**Screening crystals that contain zirconium for a target volume per atom**

Using PBE in VASP, candidates from 10 crystals that contain zirconium are calculated one after another until one has a volume per atom of 25.5 Å³, within 0.5 Å³. The candidates and their known mean atomic masses:

```
candidate	structure	mean atomic mass (u)
ZrGa3Ag	Pm-3m	82
Zr2Pd2Se	Pmmm	95
Zr3W3Pb	Pm-3m	147
Zr3S2	Cmc2_1	68
ZrP3	Cu3Au type	46
Zr5Si	R32	81
ZrSiS	P4/nmm	50
Zr2SeS2	P4/mmm	65
Zr2AlN3	P-3m1	42
ZrNb2N4	Cmmm	48
```

Earlier results for crystals that contain zirconium show that those with a higher mean atomic mass mostly have a larger volume per atom. This guides the choice here.

1. First: Zr5Si, with a volume per atom of 21.4 Å³.
2. The result falls short, so the search moves to a higher mean atomic mass: Zr2Pd2Se (95 u) yields 29.6 Å³.
3. A straight line through the last two results puts the target at a mean atomic mass of about 88 u. Of those left, ZrGa3Ag comes nearest (82 u) and gives 22.5 Å³.

No match found. The expected mean atomic mass runs from 82 u to 95 u, based on the results so far and the search rule. No untried candidate lies in this interval. The nearest result was that of ZrGa3Ag, at 22.5 Å³.